# A search among crystals of space group I4/mmm for a given effective electron mass

The target is an effective electron mass of 0.29 mₑ, within 0.02 mₑ, among 14 crystals of space group I4/mmm. We evaluate the candidates singly with r2SCAN in VASP.

Previous calculations supply the band gap for each candidate, listed here.

<table>
<tr><th>candidate</th><th>band gap (eV)</th></tr>
<tr><td>CsCuO</td><td>1.33</td></tr>
<tr><td>MgPb2SeS2</td><td>1.37</td></tr>
<tr><td>Cs2GeSnBr2Cl4</td><td>0.68</td></tr>
<tr><td>SrLi2Ta2O7</td><td>2.66</td></tr>
<tr><td>Sr2ZnP2</td><td>0.75</td></tr>
<tr><td>YSc2AlN4</td><td>0.77</td></tr>
<tr><td>MgPb2TeSe2</td><td>0.74</td></tr>
<tr><td>Cs2Rb2Br2O</td><td>0.68</td></tr>
<tr><td>Cs2SnPbBr4Cl2</td><td>1.33</td></tr>
<tr><td>MgPb2Te2Se</td><td>1.01</td></tr>
<tr><td>Li2CN2</td><td>4.07</td></tr>
<tr><td>Na2La2Ti3O10</td><td>2.60</td></tr>
<tr><td>Pb3Te2S</td><td>0.57</td></tr>
<tr><td>NaAgSe</td><td>1.90</td></tr>
</table>

Earlier work on crystals of space group I4/mmm shows the effective electron mass mostly rising together with the band gap, so candidates with a larger band gap are expected to have a larger effective electron mass. MgPb2Te2Se comes first and gives 0.21 mₑ. The result falls short of the target. We therefore pick MgPb2SeS2, whose band gap is larger at 1.37 eV, and obtain 0.28 mₑ. That matches the target of 0.29 mₑ, and the search stops after two runs.